The question now is which of 8 crystals of space group I4/mmm has a density of 3.3 g/cm³, to within 0.2 g/cm³. I calculate the density with PBE in the unnamed code, one candidate at a time.

The table below lists the mean atomic mass of each candidate, which is already known.

| candidate | mean atomic mass (u) |
|---|---|
| CdC2 | 45.48 |
| PbB2 | 76.27 |
| BeCdF4 | 32.90 |
| Nb3C5 | 42.35 |
| Cu2Os | 105.77 |
| ZnH5 | 11.74 |
| Al2Te | 60.52 |
| CdHg2Te3 | 149.40 |

For crystals of space group I4/mmm, I know from earlier results that the density mostly rises with the mean atomic mass. Where I need a higher density, I pick a candidate whose mean atomic mass is higher.

I start with CdHg2Te3, whose density comes out at 8.6 g/cm³. Too high, then. I move to PbB2, whose mean atomic mass is lower at 76.27 u, and get 7.5 g/cm³. Since the value lies above the target, I choose a crystal with a lower mean atomic mass. This is BeCdF4 (32.90 u), which gives 4.0 g/cm³. Drawing a straight line through the two latest points, I expect the target at a mean atomic mass of about 24.23 u. I take ZnH5, at 11.74 u, the nearest one left, and obtain 1.3 g/cm³. So the search finds nothing. My results, read together with the rule behind the search, put the wanted mean atomic mass between 11.74 u and 32.90 u, yet I have no untried candidate in that range. For reference, the closest value was the one for BeCdF4, 4.0 g/cm³.